The task is to identify which of 14 crystals of two elements has a density of 4.3 g/cm³, within 0.3 g/cm³. The density is calculated for one candidate at a time with PBE in the unnamed code. For all candidates, the mean atomic mass is available in advance, as given in the following table.

<table>
<tr><th>candidate</th><th>structure</th><th>mean atomic mass (u)</th></tr>
<tr><td>MgGe2</td><td>P4/mmm</td><td>56.5</td></tr>
<tr><td>BeSe2</td><td>F-43m</td><td>55.7</td></tr>
<tr><td>VSi2</td><td>I4_1/amd</td><td>35.7</td></tr>
<tr><td>InTe4</td><td>P4/mmm</td><td>125.0</td></tr>
<tr><td>BeTe2</td><td>Pa-3</td><td>88.1</td></tr>
<tr><td>Hg3Te</td><td>I4/mmm</td><td>182.3</td></tr>
<tr><td>TaBe</td><td>CsCl type</td><td>95.0</td></tr>
<tr><td>Tl3F2</td><td>R-3m</td><td>130.2</td></tr>
<tr><td>SiC</td><td>WC type</td><td>20.0</td></tr>
<tr><td>SrRe2</td><td>cubic Laves</td><td>153.3</td></tr>
<tr><td>Zr2C</td><td>P4_2/mnm</td><td>64.8</td></tr>
<tr><td>PbSe</td><td>Cmcm</td><td>143.1</td></tr>
<tr><td>KMo2</td><td>P6_3/mmc</td><td>77.0</td></tr>
<tr><td>Y3Ti</td><td>I4/mmm</td><td>78.6</td></tr>
</table>

Among crystals of two elements, a higher mean atomic mass has in earlier results mostly gone with a higher density. The choice of candidates is guided accordingly.

For Hg3Te, the first candidate, the calculated density is 9.7 g/cm³. With the result too high, a candidate with a lower mean atomic mass is selected, namely TaBe at 95.0 u. It yields 11.8 g/cm³. The calculation for TaBe runs against the rule of thumb, moving the result away from the target. Other influences besides the mean atomic mass must be present. The search continues. Since the result exceeds the target, the next candidate should have a lower mean atomic mass. This is SiC (20.0 u), which gives 3.7 g/cm³. Using a linear estimate from the last two results, the target corresponds to a mean atomic mass of about 25.6 u. VSi2 is closest with 35.7 u, and its calculation yields 3.9 g/cm³. Drawing a straight line through the two most recent results gives a mean atomic mass of roughly 67.1 u. Among those left, Zr2C (64.8 u) is nearest and yields 6.3 g/cm³. A straight line through the last two results puts the target at a mean atomic mass of about 40.5 u. Of the remaining candidates, BeSe2 comes nearest (55.7 u), and it gives 4.4 g/cm³. This crystal meets the target of 4.3 g/cm³ within the tolerance and is the one sought.